Using GPAW 26.7.0 with r2SCAN, I determine which of 15 crystals that contain copper has a net spin moment per atom of 0.199 μB, to within 0.040 μB, by calculating one candidate after another. The table below lists the mean nearest-neighbour distance of each candidate, taken from earlier calculations.

```json
[
  {"candidate": "CuRu2Sn", "structure": "Heusler", "mean nearest-neighbour distance (Å)": 2.6740},
  {"candidate": "Fe2NiCu4Pt", "structure": "Amm2", "mean nearest-neighbour distance (Å)": 2.5193},
  {"candidate": "CoCu2GeTe4", "structure": "I-42m", "mean nearest-neighbour distance (Å)": 2.5632},
  {"candidate": "Ti2Cr2CuAgS8", "structure": "Imm2", "mean nearest-neighbour distance (Å)": 2.3610},
  {"candidate": "FeCu2H6", "structure": "Fm-3m", "mean nearest-neighbour distance (Å)": 1.6886},
  {"candidate": "CoCu2SiS4", "structure": "I-42m", "mean nearest-neighbour distance (Å)": 2.2086},
  {"candidate": "TiCuMo", "structure": "half-Heusler", "mean nearest-neighbour distance (Å)": 2.5943},
  {"candidate": "CuSnO3", "structure": "R-3", "mean nearest-neighbour distance (Å)": 2.0386},
  {"candidate": "MnInCu2", "structure": "Heusler", "mean nearest-neighbour distance (Å)": 2.6749},
  {"candidate": "Ta2CuO6", "structure": "Cmmm", "mean nearest-neighbour distance (Å)": 1.9484},
  {"candidate": "Cu2Ru", "structure": "antifluorite", "mean nearest-neighbour distance (Å)": 2.4692},
  {"candidate": "CoCu2PbSe4", "structure": "I-42m", "mean nearest-neighbour distance (Å)": 2.4330},
  {"candidate": "SrMnCuAs2", "structure": "I-4m2", "mean nearest-neighbour distance (Å)": 2.6604},
  {"candidate": "CeCuBi", "structure": "half-Heusler", "mean nearest-neighbour distance (Å)": 2.9103},
  {"candidate": "CoCuAgIr", "structure": "P3m1", "mean nearest-neighbour distance (Å)": 2.6152}
]
```

I guide the choice by a trend seen in earlier results for crystals that contain copper: those with a larger mean nearest-neighbour distance mostly have a larger net spin moment per atom. My first calculation is for CeCuBi. It gives 0.347 μB. The value is above the target. I move to MnInCu2, whose mean nearest-neighbour distance is smaller (2.6749 Å), and obtain 0.989 μB. For MnInCu2, the value went the wrong way, contrary to the rule of thumb, so the mean nearest-neighbour distance does not decide everything. I go on. With the result above the target, I go to a smaller mean nearest-neighbour distance and calculate CuSnO3 (2.0386 Å). It gives 0.200 μB. The result is close enough to 0.199 μB, so this crystal is my answer.